**Screening of crystals of space group P-6m2 for a wanted minimum direct gap**

The search concerns 9 crystals of space group P-6m2, of which one with a minimum direct gap of 0.40 eV (within 0.05 eV) is wanted. Each minimum direct gap is calculated separately with LDA in PySCF. The crystal structures had been relaxed beforehand with rVV10.

For every candidate, the mean atomic mass is already available, as listed below.

```json
[
  {"candidate": "BN", "mean atomic mass (u)": 12.41},
  {"candidate": "WMo3Se8", "mean atomic mass (u)": 91.95},
  {"candidate": "W3MoSe8", "mean atomic mass (u)": 106.60},
  {"candidate": "WMoTe4", "mean atomic mass (u)": 131.70},
  {"candidate": "AlN", "mean atomic mass (u)": 20.49},
  {"candidate": "WMo3S8", "mean atomic mass (u)": 60.68},
  {"candidate": "YPbSbI2", "mean atomic mass (u)": 134.33},
  {"candidate": "WMo3Te8", "mean atomic mass (u)": 124.37},
  {"candidate": "YPbPI2", "mean atomic mass (u)": 116.18}
]
```

Among crystals of space group P-6m2, a smaller minimum direct gap is mostly seen where the mean atomic mass is higher, according to earlier results. This guides the selection.

YPbPI2 is calculated first and yields 0.76 eV. Too high a value is obtained, so the search moves to a higher mean atomic mass. For WMoTe4, with 131.70 u, the result is 0.79 eV. With WMoTe4, the search moves away from the target despite the rule of thumb, indicating that the mean atomic mass is not all that counts. Further candidates are considered. Since the target has been exceeded, YPbSbI2 is chosen for its higher mean atomic mass of 134.33 u, and it gives 0.42 eV. This crystal matches the target of 0.40 eV, and the search is stopped.